**Finding a crystal with a chosen lattice parameter a among crystals of space group Pm-3m that contain nitrogen**

The task is to find a crystal with a lattice parameter a of 5.1841 Å among 8 crystals of space group Pm-3m that contain nitrogen. A result within 0.0300 Å counts. We run PBE+D3(BJ) in CP2K 2026.2, one candidate at a time. The table below lists the mean atomic mass of each candidate. These values are already known.

```
candidate  mean atomic mass (u)
Zn3SbN                       66
Ba3SbN                      110
Ca3SbN                       51
Sr3BiN                       97
Ba3BiN                      127
Ba3AsN                      100
Sr3SbN                       80
Ba3PN                        91
```

Among crystals of space group Pm-3m that contain nitrogen, a higher mean atomic mass mostly goes with a larger lattice parameter a. This guides our choice.

Our first calculation is for Ba3SbN. It gives 5.5331 Å.

Since the value exceeds the target, the next candidate should have a lower mean atomic mass. This is Ba3PN, at 91 u, which yields 5.4167 Å.

A linear estimate from the last two results points to a mean atomic mass near 53 u. The closest remaining candidate is Ca3SbN, with 51 u. Its result is 4.8214 Å.

From a straight line through the last two results, we expect the target near a mean atomic mass of 75 u. Among those left, Sr3SbN is nearest, with 80 u. There we get 5.1759 Å.

So this is the crystal that matches the target of 5.1841 Å. The search ends.